This page tracks a search for the strain along [001] under uniaxial stress that brings the volume per atom of LiFeP (P4/nmm) to 13.270 Å³ within 0.030 Å³, with each run done in the unnamed plane-wave code at the r2SCAN level. Runs are only possible at the following settings: -3, -1.5, 0, +1.5 and +3 %.

Starting from 0 %, the result is 13.128 Å³. Our current value is too low. Physics points the way here: stretching a crystal usually gives it more volume. Following that, we moved to +3 % and obtained 13.402 Å³. A straight line through the last two runs reaches the target at about +1.6 %. The nearest available setting is +1.5 %, and it gives 13.260 Å³. The result is within the tolerance, which completes the search after three runs.